The question is which strain along [11-20] under uniaxial stress brings the uniaxial stress of Ga6InSb7 (R3m) to 0.624 GPa, within 0.100 GPa. It is answered by PBE calculations carried out with VASP. Runs are available at -2, -1, +1 and +2 % and at no intermediate or further settings.

At +2 %, the first calculation gives 1.187 GPa. The result so far is too high. Since more stretching needs more tensile stress, the next run used +1 %, which gave 0.599 GPa. This is within the tolerance, so the search ends after two runs.